The question was which of 11 crystals that contain selenium has a volume per atom of 21.33 Å³, within 0.40 Å³. The volume per atom had to be calculated with PBEsol in Quantum ESPRESSO 7.5 for one candidate at a time.

The table below lists the mean atomic mass of each candidate, which was known beforehand:

<table>
<tr><th>candidate</th><th>structure</th><th>mean atomic mass (u)</th></tr>
<tr><td>KTiSeO</td><td>Pmm2</td><td>45.48</td></tr>
<tr><td>Zn6Te2SeS3</td><td>Pmm2</td><td>68.55</td></tr>
<tr><td>HfSeSN2</td><td>I-4m2</td><td>63.51</td></tr>
<tr><td>In2SeS</td><td>Pmn2_1</td><td>85.17</td></tr>
<tr><td>Hg4SeS3</td><td>P-43m</td><td>122.19</td></tr>
<tr><td>CaZnSe2</td><td>P3m1</td><td>65.85</td></tr>
<tr><td>Zn3Se2S</td><td>P3m1</td><td>64.36</td></tr>
<tr><td>TiCoCu2Se4</td><td>I-42m</td><td>68.72</td></tr>
<tr><td>Cd4TeSeS2</td><td>Cm</td><td>90.04</td></tr>
<tr><td>Zn2BeSeS2</td><td>I-4m2</td><td>47.14</td></tr>
<tr><td>BeSe</td><td>P4_2/mnm</td><td>43.99</td></tr>
</table>

The search was guided by a trend seen in earlier results for crystals that contain selenium, namely that a higher mean atomic mass mostly comes with a larger volume per atom. I began with Zn6Te2SeS3, whose volume per atom came out as 22.41 Å³. Since this exceeds the target, I turned to a crystal with a lower mean atomic mass, namely HfSeSN2 (63.51 u), and obtained 15.39 Å³. To bring the value up, the next crystal needed a higher mean atomic mass. I took CaZnSe2, with 65.85 u, and the result was 27.86 Å³. That is too high, so I took a crystal with a lower mean atomic mass next: Zn3Se2S, with a mean atomic mass of 64.36 u. It gave 21.23 Å³. That result identifies the crystal I was looking for, and no further candidates were examined.